# Locating a target maximum zone-centre phonon frequency without LO shift within crystals of space group Pm-3m

Among 9 crystals of space group Pm-3m, a crystal with a maximum zone-centre phonon frequency without LO shift of 704 cm⁻¹ (tolerance 20 cm⁻¹) is sought. Each candidate is calculated separately with revPBE in SIESTA.

Values of mean nearest-neighbour distance for all candidates are available from earlier calculations and are given in the table.

<table>
<tr><th>candidate</th><th>mean nearest-neighbour distance (Å)</th></tr>
<tr><td>Ca3SiO</td><td>2.58</td></tr>
<tr><td>Sc3AlC</td><td>2.46</td></tr>
<tr><td>Ca3SnO</td><td>2.65</td></tr>
<tr><td>Ta3AlC</td><td>2.33</td></tr>
<tr><td>Ca3PbO</td><td>2.66</td></tr>
<tr><td>Ti3AlC</td><td>2.28</td></tr>
<tr><td>Mg4N</td><td>2.42</td></tr>
<tr><td>Ca3GeO</td><td>2.59</td></tr>
<tr><td>Mn3AlC</td><td>2.08</td></tr>
</table>

Among crystals of space group Pm-3m, a larger mean nearest-neighbour distance has mostly gone with a lower maximum zone-centre phonon frequency without LO shift in earlier results. The next candidate is chosen on this basis.

Run 1, Ca3SiO: 330 cm⁻¹. To raise the result, Ti3AlC is chosen, whose mean nearest-neighbour distance is smaller (2.28 Å). Its value is 674 cm⁻¹. Below target. Selecting a smaller mean nearest-neighbour distance: Mn3AlC, mean nearest-neighbour distance 2.08 Å, result 713 cm⁻¹. The search is complete: the crystal sought has been identified after three runs.